## Finding a crystal with a given ionisation energy among films with (010) faces

Which crystal has an ionisation energy of 5.8 eV, within 0.1 eV? There are 11 films with (010) faces to choose from. We calculate the ionisation energy for one at a time, with PBE in VASP 6.6.1. Before these calculations, the structures had been relaxed with PBEsol. Each candidate's band gap is known from earlier calculations and is shown in the table.

```
candidate        crystal structure             film  band gap (eV)
SiO2(010)                   Pna2_1           14.1 Å           3.83
Si6Ge3C(010)                    Cm            7.5 Å           0.18
ZrHfO4(010)                 P2_1/m            7.1 Å           3.53
Ge2SnTe3(010)                   Cm            4.2 Å           0.45
V2O5(010)                     Pmmn           17.5 Å           1.04
SrSnS3(010)                   Pnma            5.8 Å           1.64
ScGe2SbTe5(010)                 Cm            8.9 Å           0.26
RbBSe3(010)                 P2_1/c            6.1 Å           1.88
CaC2(010)                     C2/c            4.1 Å           3.37
Na2CdCl4(010)                 Pbam           17.7 Å           3.92
SiGe(010)                       Cm  7.9 Å, H-capped           1.15
```

What do earlier results tell us? For films with (010) faces, the ionisation energy is mostly higher when the band gap is larger. We pick candidates with this in mind.

1. The search begins with SiO2(010), which gives 8.0 eV.
2. This is too high. So we pick a crystal with a smaller band gap: SiGe(010), with 1.15 eV. It gives 4.6 eV.
3. A straight line through the last two results puts the target at a band gap of about 2.10 eV. Of the crystals left, RbBSe3(010) comes nearest, with 1.88 eV. It gives 3.8 eV.
4. For RbBSe3(010) the value moved the wrong way. The rule of thumb fails here. The band gap alone does not decide the result. We continue. We are too low. A crystal with a larger band gap should help. ZrHfO4(010) has 3.53 eV and gives 5.8 eV.

This is the crystal sought. We found it after four runs.